The aim is to find the biaxial strain in the (11-20) plane at which the volume per atom of SiGe2Pb (P3m1) reaches 25.4 Å³, within 0.1 Å³. This is determined by calculations with PBEsol in VASP. No settings other than -3, -2, -1 and 0 % are accessible in the calculations.

The search was started at -1 %, where a value of 25.7 Å³ was obtained.

As the result is too high and stretching a crystal usually gives it more volume, the search was moved accordingly. With -2 %, 25.4 Å³ was obtained. This is within the tolerance of the target, and the search was ended after two runs.